This search goes through 11 aluminium-doped crystals that contain nitrogen looking for a change in volume per atom of -0.8 % (tolerance 0.1 %). Each candidate is calculated on its own, using PET-OMat-S in UPET.

Earlier calculations give the distance to the site's neighbours for all candidates, collected in this table.

```
candidate   crystal structure                      defect  mean distance to neighbours (Å)
Ge2SnN4                    Cc  Al-doped, cell of 28 atoms                            1.920
Si3GeSn2N8               Imm2  Al-doped, cell of 28 atoms                            1.962
ZnSiN2                    R3m  Al-doped, cell of 28 atoms                            1.802
Ga4AsN3                 P-43m  Al-doped, cell of 32 atoms                            2.052
YSc2Ga2N5                R-3m  Al-doped, cell of 30 atoms                            2.147
In3TlN4                  P3m1  Al-doped, cell of 32 atoms                            1.972
MgGeN2                   P3m1  Al-doped, cell of 36 atoms                            1.801
Y2ScInN4                I-4m2  Al-doped, cell of 32 atoms                            2.282
Si3Sn3N8                   C2  Al-doped, cell of 28 atoms                            1.938
YScInN3                  Imm2  Al-doped, cell of 30 atoms                            2.293
Ge2SiN4                   R3m  Al-doped, cell of 28 atoms                            1.893
```

Among aluminium-doped crystals that contain nitrogen, a larger distance to the site's neighbours mostly goes with a smaller change in volume per atom in earlier results. We use that to guide the choice.

1. We started with Al-doped Y2ScInN4. Its change in volume per atom comes out at -1.3 %.
2. Too low, so we chose Al-doped YSc2Ga2N5, with a smaller distance to the site's neighbours of 2.147 Å. It gives -0.8 %.

This one fits -0.8 % within the tolerance, so the search ends here after two runs.